**Finding the biaxial strain in the (0001) plane that gives Bi3SbTe6 (R3m) a chosen density**

The aim here is to find the biaxial strain in the (0001) plane that gives Bi3SbTe6 (R3m) a density of 7.394 g/cm³, within 0.007 g/cm³. All runs use r2SCAN+D3(BJ), in VASP 6.6.1. The calculations cover only the settings -1.5, -1, -0.5 and 0 %.

The search starts at -0.5 %. This gives 7.349 g/cm³. The next run uses -1.5 % and gives 7.414 g/cm³. This choice follows from the last result, which was too low, and from the fact that stretching a crystal usually lowers its density. A straight line through the last two points crosses the target at about -1.19 %. The run at -1 %, the nearest setting, gives 7.380 g/cm³. Between -1.5 % and -1 % there is no further setting. The target of 7.394 g/cm³ falls between their results, but neither lies within the tolerance. So the search stops here. The closer one is -1 %, giving 7.380 g/cm³. A linear estimate places the target at about -1.21 %.